One at a time, 11 crystals of space group R-3m that contain selenium are calculated with MACE-MPA-0 in MACE until one reaches a volume per atom of 32.41 Å³, within 0.40 Å³. The candidates and their known mean atomic masses:

```
candidate	mean atomic mass (u)
Mg2ZnCdSe4	67.79
Sn2SeS	87.11
InCuSe2	84.08
Sc2AsSe	60.95
TlBiSe2	142.83
Sn2TeSe	111.00
Pb2SeS	131.36
Pb5Te2Se3	152.81
Rh3Pb2Se2	125.87
EuZnSe2	93.82
Ge2SeS	64.07
```

For crystals of space group R-3m that contain selenium, earlier results show mean atomic mass and volume per atom mostly rising together. A higher mean atomic mass therefore points to a larger volume per atom.

The first candidate is Pb2SeS, with a volume per atom of 28.72 Å³. Too low, so the search moves to a higher mean atomic mass and takes Pb5Te2Se3 (152.81 u), which yields 32.24 Å³. This crystal is the one sought, and the search ends.